Crystals that contain rhodium selected by minimum direct gap

This section identifies which of 8 crystals that contain rhodium has a minimum direct gap of 2.7 eV, within 0.1 eV. The minimum direct gap is calculated for one candidate at a time with HSE06@PBE in GPAW. The crystal structures were relaxed beforehand with PBE.

Already known for all candidates is the mean atomic mass, shown in the table below.

| candidate | structure | mean atomic mass (u) |
|---|---|---|
| ZnRh2O4 | spinel | 47.89 |
| Zr2Rh2BiSb | R3m | 119.83 |
| ZnCdRh4O8 | F-43m | 51.24 |
| MgZnRh4O8 | F-43m | 44.95 |
| Rh2S3 | R-3c | 60.40 |
| Rh2O3 | R-3c | 50.76 |
| CaRh2O4 | spinel | 44.27 |
| RhF3 | R-3c | 39.98 |

Among crystals that contain rhodium, a higher mean atomic mass has in earlier results mostly gone together with a smaller minimum direct gap, and the selection follows this relation.

1. The first candidate is CaRh2O4, with a minimum direct gap of 3.0 eV.
2. This is too high, so a crystal with a higher mean atomic mass is taken next: Rh2S3, whose mean atomic mass is 60.40 u. It gives 1.3 eV.
3. By a linear estimate, the target corresponds to a mean atomic mass of about 47.12 u. ZnRh2O4, whose mean atomic mass of 47.89 u is nearest among the remaining candidates, yields 2.7 eV.

This crystal is therefore the one sought, and the search ends.